Among 14 crystals of three elements, one with a minimum direct gap of 1.51 eV to within 0.05 eV is sought. Each candidate in turn is calculated with r2SCAN in VASP 6.6.1. Relaxation of the crystal structures had been done with r2SCAN+D3(BJ) before the present calculations. The candidates and their known mean atomic masses are as follows.

\begin{tabular}{lr}
\hline
candidate & mean atomic mass (u) \\
\hline
Sn2SeS3 (C2/m) & 68.8 \\
Al2Ge4O11 (P-1) & 30.6 \\
SnPBr (P3m1) & 76.5 \\
PtSeS (P2\_1/m) & 102.0 \\
Hf2TiSe6 (P-3m1) & 97.6 \\
Zr2HfS6 (P-3m1) & 61.5 \\
In2TeSe (P3m1) & 109.1 \\
Mo2Se3S (Imm2) & 76.8 \\
B2AsN (Cmm2) & 27.6 \\
HfSeS (R3m) & 96.5 \\
WMo2S6 (P-6m2) & 63.1 \\
Bi2Te2Se (Cm) & 150.4 \\
SnSeS (P6\_3mc) & 76.6 \\
MoTeS (R3m) & 85.2 \\
\hline
\end{tabular}

Among crystals of three elements, a higher mean atomic mass has mostly gone together with a smaller minimum direct gap in earlier results, and the choice of candidates follows this trend. For Al2Ge4O11, the first candidate, the calculated minimum direct gap is 2.97 eV. The result is too high. The next candidate therefore has a higher mean atomic mass: Hf2TiSe6, at 97.6 u, which gives 0.39 eV. A straight line through the last two results suggests a mean atomic mass near 68.5 u. Sn2SeS3, at 68.8 u, is the nearest remaining candidate and yields 1.51 eV. This crystal meets the target, and the search ends after three runs.